# Finding the biaxial strain in the (0001) plane at which AlGaO3 (R32) reaches a target band gap

The task is to find the biaxial strain in the (0001) plane at which AlGaO3 (R32) has a band gap of 4.008 eV, to within 0.020 eV. Each run uses PBEsol in VASP. Runs can only be done at 0, +0.5, +1 and +1.5 %. Nothing in between is available.

Starting at +1 %, the calculation returns 3.811 eV. The value is below the target. To find the direction, a second run is made at +0.5 %, giving 3.913 eV. Joining the last two results by a straight line gives about +0.03 % for the target. At 0 %, the nearest setting, the result is 4.010 eV. The target of 4.008 eV is met within the tolerance, and the search finishes after three runs.

The table lists all runs described above, in the order in which they were made.

```
strain (%),band gap (eV)
1,3.811
0.5,3.913
0,4.010
```